For K2SnI6 (P2_1/c), the effective electron mass depends on the share of K replaced by Rb. The aim is an effective electron mass of 0.671 mₑ, within 0.006 mₑ. We calculate it with r2SCAN in VASP 6.6.1. Only the settings 0, 25, 50, 75 and 100 % can be computed. Values between them are not available.

We begin at 100 %. The result is 0.564 mₑ. The value from the first run is too low. That run used the outermost setting, so nothing lies further in that direction. We therefore turn to 50 %, and obtain 0.640 mₑ. The last two runs define a straight line. It meets the target at roughly 30 %. The closest setting available is 25 %, with a result of 0.668 mₑ. This is within the tolerance. No further run is needed.

The runs described so far are gathered in the table below, in their original order.

```
share replaced (%)  electron mass (mₑ)
100                              0.564
50                               0.640
25                               0.668
```